This section determines the pressure that brings the volume per atom of ZnHgTeS (R3m) to 23.7 Å³ within 0.1 Å³. The calculations use revPBE+D3(BJ) in VASP. Our calculations admit no settings other than 0, 2, 4, 6 and 8 GPa.

At 2 GPa, the starting point, the calculation yields 25.7 Å³. So far the value is too high. Given that pressure lowers the volume per atom, the search turns to 4 GPa, where the calculation yields 25.0 Å³. A linear estimate from the last two runs places the target near 7.7 GPa. We run at 8 GPa, the closest available setting, and obtain 23.7 Å³. The value falls within the tolerance, which concludes the search.